Search among point defects in crystals that contain oxygen for a target change in volume per atom

Goal: among 11 point defects in crystals that contain oxygen, a crystal with a change in volume per atom of 1.254 % (within 0.200 %). Each candidate was run singly with r2SCAN+D3(BJ) in the unnamed plane-wave code. Earlier calculations had given the distance to the site's neighbours for every candidate. These values are listed below.

| candidate | crystal structure | defect | mean distance to neighbours (Å) |
|---|---|---|---|
| Ta2O5 | Cmmm | Ir-doped, cell of 28 atoms | 1.95 |
| Mg2SiSnO6 | R3 | B-doped, cell of 40 atoms | 2.17 |
| Zr3HfO8 | P-4m2 | Nb-doped, cell of 48 atoms | 2.00 |
| Al4Bi2O9 | Pbam | P-doped, cell of 30 atoms | 2.43 |
| LiTaO3 | R3c | Cd-doped, cell of 40 atoms | 2.34 |
| YTaO4 | C2/c | Nb-doped, cell of 24 atoms | 1.89 |
| SnO2 | rutile | 3.12% As | 2.41 |
| MgO | rock salt | Pd-doped, cell of 54 atoms | 2.20 |
| NiO2 | CdI2 type | Co-doped, cell of 54 atoms | 1.86 |
| MgGeO3 | R-3 | S-doped, cell of 40 atoms | 2.24 |
| NaLiNb2O6 | R3 | N-doped, cell of 40 atoms | 2.19 |

Previous results for point defects in crystals that contain oxygen had shown that the change in volume per atom was mostly larger where the distance to the site's neighbours was larger. This was used to pick candidates.

1. First candidate: N-doped NaLiNb2O6. Its change in volume per atom came out as 0.498 %.
2. Since the value was too low, the next candidate needed a larger distance to the site's neighbours. Cd-doped LiTaO3, at 2.34 Å, was run and gave 3.365 %.
3. Linear estimate from the last two results: target at a distance to the site's neighbours of about 2.23 Å. Closest remaining candidate was S-doped MgGeO3 (2.24 Å). Result: 3.832 %.
4. The run on S-doped MgGeO3 did not follow the rule of thumb and took the result away from the target. Other factors besides the distance to the site's neighbours were at work. The search went on. To bring the value down toward the target, a smaller distance to the site's neighbours was tried: Pd-doped MgO, at 2.20 Å, which gave 1.174 %.

That matched the target of 1.254 % within the tolerance, and the search among crystals stopped here.